### Search among crystals of space group R-3m for a given maximum zone-centre phonon frequency without LO shift

Aim: find which of 15 crystals of space group R-3m has a maximum zone-centre phonon frequency without LO shift of 815.25 cm⁻¹, within 30.00 cm⁻¹. The maximum zone-centre phonon frequency without LO shift is calculated with PET-MAD-S 1.6 in UPET, one candidate at a time.

Table: bulk modulus for each candidate, from earlier calculations.

| candidate | bulk modulus (GPa) |
|---|---|
| AlWN2 | 329.3 |
| Ba2AuClO2 | 43.5 |
| Ti4MoC5 | 249.6 |
| TaAlC2 | 252.3 |
| Mg3ZnSe4 | 68.6 |
| Cd2SeS | 72.8 |
| Cd2NF | 97.6 |
| Zr2Hf2PC3 | 190.3 |
| Sc2Nb2CN3 | 223.5 |
| AlCu2Ag | 122.6 |
| Sr4CdHgGe2 | 34.2 |
| Li2Ga4PtRh | 98.8 |
| Sr2InCdHg4 | 39.1 |
| Ta3WC4 | 278.0 |
| RbLuF4 | 59.2 |

Guide for the search: in earlier results for crystals of space group R-3m, the maximum zone-centre phonon frequency without LO shift is mostly higher where the bulk modulus is higher.

RbLuF4 is calculated first. The maximum zone-centre phonon frequency without LO shift is 468.43 cm⁻¹. The result is too low. Next is a crystal with a higher bulk modulus: Sc2Nb2CN3, with 223.5 GPa. It gives 675.66 cm⁻¹. Below the target. Next candidate: Ta3WC4, with a higher bulk modulus of 278.0 GPa. Result: 646.53 cm⁻¹. The result of Ta3WC4 contradicts the rule of thumb. It lies further from the target. The bulk modulus is not the only factor. The search goes on. Because the last result is too low, the search moves to a crystal with a higher bulk modulus, namely AlWN2 (329.3 GPa). The result is 796.68 cm⁻¹. It meets the target of 815.25 cm⁻¹ within the tolerance. The search stops after four runs.